Among 9 crystals of space group Pbcm, I looked for one with a band gap of 4.503 eV to within 0.200 eV, running PBEsol in VASP 6.6.1 on one candidate after the other.

The table below gives the known mean atomic mass of each candidate.

| candidate | mean atomic mass (u) |
|---|---|
| NaHO | 13 |
| NbTlO3 | 69 |
| RbCSN | 36 |
| KAsO2 | 37 |
| NaHS | 19 |
| SiGe | 50 |
| RbC2N3 | 25 |
| GaInTeSe | 98 |
| NaHSe | 34 |

For crystals of space group Pbcm, earlier results link a higher mean atomic mass to a smaller band gap in most cases. This is used to pick the next candidate. I started with KAsO2 and got a band gap of 3.675 eV. The last result lies below the target. Going to a lower mean atomic mass, the choice is RbC2N3 with 25 u, giving 4.572 eV. This is close enough to 4.503 eV, and the search ends here after two runs.